# Finding the biaxial strain in the (001) plane that gives Ni2SiGe (Pmn2_1) a wanted volume per atom

The task: find the biaxial strain in the (001) plane at which Ni2SiGe (Pmn2_1) has a volume per atom of 12.97 Å³, to within 0.02 Å³. Each run is a PET-OMat-S calculation in UPET. Only the settings -2, -1, 0, +1 and +2 % are available for runs.

A first run at 0 % gives 12.87 Å³.
So far the result is too low. We know that stretching a crystal usually gives it more volume, so we move to +1 % and get 12.97 Å³.
That is close enough to the target of 12.97 Å³, and we are done after two runs.